# Pressure as a control on the band gap of ZrAl2PbO6 (P4/mmm)

Calculations with PBE in SIESTA are used to determine the pressure at which ZrAl2PbO6 (P4/mmm) has a band gap of 1.85 eV, to within 0.01 eV. The structures used here had previously been relaxed with PBEsol. It should be kept in mind that the calculations were restricted to 0, 4, 8, 12 and 16 GPa.

Starting at 0 GPa, the result is 1.88 eV.

With the extreme setting already giving too high a value, the search can only proceed in one direction. The next run therefore uses 4 GPa, and the value it gives is 1.85 eV. This meets the target of 1.85 eV within the tolerance, which concludes the search after two runs.